At what biaxial strain in the (0001) plane does Si4SnC5 (P3m1) get a minimum direct gap of 2.210 eV, within 0.010 eV? Calculations with PBEsol in CP2K answer that. Keep in mind that calculations could only be done for -3.6, -2.4, -1.2 and 0 %.

The first run, at 0 %, gives 2.277 eV. With the first run at the end of the range already too high, the search could only move one way. Running -2.4 % gave 2.125 eV. From a linear estimate through the last two runs, the target should be near -1.1 %. The closest available setting, -1.2 %, gives 2.215 eV. With that, the target is met within tolerance and no further runs are needed.

If you want to check the numbers, every run is in the table below, in the order of the steps above.

| strain (%) | minimum direct gap (eV) |
|---|---|
| 0 | 2.277 |
| -2.4 | 2.125 |
| -1.2 | 2.215 |